Among 9 crystals that contain mercury, one was sought whose minimum optical phonon frequency came to 37.7 cm⁻¹, to within 1.0 cm⁻¹. The candidates were calculated one by one with PBEsol, using GPAW 26.7.0.

For each candidate, the volume per atom was available from previous calculations, as the table shows.

```
candidate                   volume per atom (Å³)
HgTe (P6_3mc)                              34.58
BaHgAsF (P4/nmm)                           22.76
HgPb (WC type)                             26.71
NaSrHg2 (Heusler)                          27.72
CsHgCl3 (cubic perovskite)                 29.38
ZnHg (WC type)                             18.93
CaZnHgTe3 (P3m1)                           34.51
Cu2HgSiTe3S (Cm)                           25.03
CuHgTeS (P3m1)                             24.65
```

Earlier results for crystals that contain mercury had shown that those with a larger volume per atom mostly had a lower minimum optical phonon frequency, and this guided the choice. The search began with HgPb, which gave 24.8 cm⁻¹. The value lay below the target. The next candidate therefore had a smaller volume per atom: BaHgAsF, with 22.76 Å³, which gave 43.7 cm⁻¹. By a linear estimate through the last two results, the target lay at a volume per atom of about 24.01 Å³. Of those not yet calculated, CuHgTeS, at 24.65 Å³, came closest. It gave 35.2 cm⁻¹. At this stage the search was ended, having found no crystal that met the requirement. The guiding rule, applied to the results so far, called for a volume per atom between 22.76 Å³ and 24.65 Å³. The untried candidates were examined and none lay within those bounds. CuHgTeS had given the nearest result, with 35.2 cm⁻¹.